**Density of Fe2Co3Ni2Pt (Pmmm) as a function of biaxial strain in the (001) plane**

For Fe2Co3Ni2Pt (Pmmm), the biaxial strain in the (001) plane is to be found at which the density equals 10.99 g/cm³ to within 0.01 g/cm³. The question is answered by calculations with EAM, using LAMMPS 22 Jul 2025. No settings other than -3, -2, -1 and 0 % were considered in the calculations.

At 0 %, the first run yields 10.90 g/cm³. The next run used -2 %, which gave 11.02 g/cm³. This setting was chosen on the side indicated by physics, since stretching a crystal usually lowers its density and the preceding value was too low. The target lies between the results at -2 % and 0 %, so -1 %, which lies between them, is taken next. It gives 10.95 g/cm³. No setting met the tolerance. The target 10.99 g/cm³ lies between the results for the neighbouring settings -2 % and -1 %, but neither result falls within the tolerance. The closest result, 11.02 g/cm³, was obtained with -2 %. A linear interpolation between the two results reaches the target at about -1.6 %.